My goal was a density of 9.100 g/cm³ for Cu (fcc), within 0.010 g/cm³, by adjusting the pressure. I did the calculations in SIESTA 5.4.2 at the PBE level. Runs are possible only at 0, 1.5, 3 and 4.5 GPa.

The first calculation was at 1.5 GPa. It came out at 8.959 g/cm³. The last result was too low, and since pressure raises the density, 4.5 GPa was the sensible next setting. That run gave 9.093 g/cm³. Close enough to the target, so I stopped here.